Calculations with PBEsol in VASP are used to find the share of Cl replaced by F at which the formation energy of Cs2InAgCl6 (Fm-3m) comes to −2.0130 eV/atom, within 0.0500 eV/atom. The available runs cover 0, 33.3, 66.7, 83.3 and 100 % and nothing in between.

Starting from 0 %, the calculation gives −1.4402 eV/atom. The search began at one boundary of the settings, where the value proved too high. Moving to the only side left, it tries 33.3 % and finds −1.7297 eV/atom. A linear estimate based on the last two runs lands at about 66 %, so the next run uses 66.7 %, the nearest available setting. It gives −2.0286 eV/atom. This result falls inside the tolerance, and the search stops here.